For 8 crystals of space group Amm2, the question is which one reaches a shear modulus of 122.95 GPa within 3.00 GPa. One candidate after another is calculated with PET-OMAD-S, using UPET 0.3.1.

Earlier calculations give the volume per atom of each candidate, as listed below.

| candidate | volume per atom (Å³) |
|---|---|
| Ti4TaNbRu6 | 14.6 |
| Ta2Si3Ge | 14.8 |
| Ba2ZrTiO6 | 13.8 |
| Ta3WMo2 | 16.5 |
| V3B2C | 9.5 |
| PdPt5Ge3 | 15.1 |
| NaAgCl2 | 22.0 |
| Lu3InPt3Sn2 | 20.4 |

Among crystals of space group Amm2, a larger volume per atom has mostly gone with a lower shear modulus in earlier results. The choice of candidate follows this. First in line is NaAgCl2. Its calculated shear modulus is 7.26 GPa. This is too low, so a crystal with a smaller volume per atom comes next: Ba2ZrTiO6, whose volume per atom is 13.8 Å³. It gives 83.17 GPa. Joining the last two results by a straight line gives a volume per atom of roughly 9.5 Å³ for the target. With a volume per atom of 9.5 Å³, V3B2C is the closest of those left, and its result is 134.59 GPa. The search ended without a match. Based on the results gathered and the rule that guided the search, the wanted crystal was expected to have a volume per atom between 9.5 Å³ and 13.8 Å³, yet none of the untried candidates fell within that range. The closest result was that of V3B2C, at 134.59 GPa.